Using PBEsol in Quantum ESPRESSO 7.5, I calculate the minimum direct gap of one candidate at a time until one of 13 crystals of space group Imm2 reaches 1.016 eV, within 0.060 eV.

I start from the mean nearest-neighbour distance of each candidate, known from earlier calculations:

```
candidate    mean nearest-neighbour distance (Å)
AlGaInAs3                                  2.491
Cs2TiBr2Cl4                                2.666
Zn2BeSe2S                                  2.290
AlGa2P3                                    2.358
TiSi2GeO8                                  1.790
Si2GeSnO8                                  1.803
Zn3Hg2SeS4                                 2.384
Ga3SbAsP                                   2.456
Al3SbP2                                    2.411
MgZnCdO3                                   2.013
Al2GaSbP2                                  2.427
ZnCd2SeS2                                  2.410
Al2GaP3                                    2.362
```

Within crystals of space group Imm2, the earlier data show that a larger mean nearest-neighbour distance usually means a smaller minimum direct gap. This guides which crystal I look at next.

For Si2GeSnO8, the first crystal I calculate, the result is 2.597 eV.

Too high, so the next candidate should have a larger mean nearest-neighbour distance. I pick AlGa2P3, with 2.358 Å, which gives 1.862 eV.

To bring the value down, I go to a crystal with a larger mean nearest-neighbour distance: AlGaInAs3 (2.491 Å). It gives 0.434 eV.

A linear estimate based on the last two results points to a mean nearest-neighbour distance of about 2.437 Å. With 2.427 Å, Al2GaSbP2 is the closest candidate left. It gives 0.697 eV.

Fitting a straight line through the two latest results, I estimate a mean nearest-neighbour distance of about 2.349 Å. No remaining crystal is closer than Al2GaP3, with 2.362 Å, which gives 1.778 eV.

The linear estimate from the last two results is a mean nearest-neighbour distance of about 2.408 Å. Among the remaining crystals, ZnCd2SeS2 with 2.410 Å is nearest, and its result is 1.002 eV.

That matches the target of 1.016 eV, and I stop after six runs.